**Finding the strain along [0001] under uniaxial stress that gives Zr5Hf3N8 (P-6m2) a chosen transverse strain**

I tried to determine the strain along [0001] under uniaxial stress at which Zr5Hf3N8 (P-6m2) reaches a transverse strain of 0.11 %, allowing a deviation of 0.03 %. All runs were done with r2SCAN in VASP. I could only run the calculations at -1.5, -0.75, +0.75 and +1.5 %.

My first run, at +1.5 %, gave -0.28 %. The value so far was too low. Since a crystal that is stretched in one direction usually shrinks across it, I moved to +0.75 %, which gave -0.14 %.

From a linear estimate based on the last two runs, the target should be at about -0.59 %. I ran the closest available setting, -0.75 %, and got 0.13 %. Since this lies within the tolerance, I took it as the final result and stopped.